# Selecting a crystal by minimum direct gap from among crystals with the zinc-blende structure

The aim is to find, among 11 crystals with the zinc-blende structure, one with a minimum direct gap of 4.02 eV within 0.20 eV. Candidates are calculated one by one using PBE0@PBE in GPAW. The crystal structures were relaxed beforehand with PBEsol. The table below gives the known mean atomic mass of every candidate.

| candidate | mean atomic mass (u) |
|---|---|
| BeTe | 68 |
| AlSb | 74 |
| SnC | 65 |
| BSb | 66 |
| ZnS | 49 |
| AlP | 29 |
| CdS | 72 |
| AlN | 20 |
| ZnO | 41 |
| LiBr | 43 |
| CdTe | 120 |

For crystals with the zinc-blende structure, earlier calculations indicate that a smaller minimum direct gap mostly accompanies a higher mean atomic mass. The candidates are ranked accordingly.

First, AlN is calculated, giving 6.14 eV. Too high. The next choice is SnC, whose mean atomic mass of 65 u is higher, and it yields 2.11 eV. The last two results, joined by a straight line, indicate a mean atomic mass of around 44 u. The closest candidate still available is LiBr (43 u). Its result is 6.91 eV. From the last two results, a linear estimate places the target at about 56 u in mean atomic mass. Among those left, ZnS is nearest, with 49 u, and returns 4.15 eV. That matches the target within the tolerance, and the search stops.